The goal is the strain along [001] under uniaxial stress that brings the maximum zone-centre phonon frequency without LO shift of Al3GaAs2P2 (Pm) to 405.8 cm⁻¹, with a tolerance of 0.7 cm⁻¹. The runs use PBEsol in VASP 6.6.1. For this question, the workflow performs runs at 0, +0.8, +1.6 and +2.4 % and at no intermediate setting.

Starting at 0 %, the calculation gives 419.5 cm⁻¹.
Because the first run already sits at an extreme setting and its value is too high, the search can only move in one direction. The next run takes +1.6 % and yields 410.7 cm⁻¹.
A straight line through the last two runs reaches the target at about +2.49 %. The nearest available setting is +2.4 %, which gives 406.1 cm⁻¹.
This value falls within the tolerance, and the search concludes.